Using LDA in VASP, I went through 9 crystals that contain germanium one at a time to find one with a maximum zone-centre phonon frequency without LO shift of 383.7 cm⁻¹, allowing 10.0 cm⁻¹. The table below lists the mean nearest-neighbour distance of each candidate, taken from earlier calculations.

| candidate | mean nearest-neighbour distance (Å) |
|---|---|
| SiGe5 (P-3m1) | 2.4188 |
| MnCo2Ge (Heusler) | 2.4283 |
| GeSn (rock salt) | 2.8290 |
| Cd2Ge (antifluorite) | 2.7775 |
| Si3Ge4Sn (Pmm2) | 2.4172 |
| Ge5C3 (P-43m) | 2.0782 |
| SiGe (P6_3mc) | 2.3890 |
| SiGe2 (P3m1) | 2.3998 |
| SiGe (P3m1) | 2.3721 |

I relied on a trend seen in earlier results for crystals that contain germanium: a larger mean nearest-neighbour distance mostly came with a lower maximum zone-centre phonon frequency without LO shift.

My first pick was SiGe (P6_3mc), with a result of 411.0 cm⁻¹. The result was above the target, so the next candidate needed a larger mean nearest-neighbour distance. I chose MnCo2Ge (2.4283 Å), which gave 279.7 cm⁻¹. The result was below the target, so the next candidate needed a smaller mean nearest-neighbour distance. I chose SiGe2 (2.3998 Å), which gave 404.0 cm⁻¹. Since the value was too high, I went for SiGe5, with a larger mean nearest-neighbour distance of 2.4188 Å. It came out at 388.1 cm⁻¹. That was within the tolerance of the target, so this crystal was the one I was looking for.